For LuTi2BiO6 (P4/mmm), a volume per atom of 11.65 Å³ is wanted, with a tolerance of 0.02 Å³. The pressure is changed from run to run, and the volume per atom is calculated each time with r2SCAN in the unnamed code. Calculations can be run only at the following settings: 0, 2, 4 and 6 GPa.

The search is started at 0 GPa, where 11.89 Å³ is obtained. A value that is too high has been obtained. As pressure lowers the volume per atom, the next run is made at 2 GPa. This run yields 11.76 Å³. By a linear estimate through the last two points, about 3.7 GPa would be needed. The run is therefore made at 4 GPa, the nearest available setting, and gives 11.65 Å³. The target is therefore met within the tolerance, and the search ends here after three runs.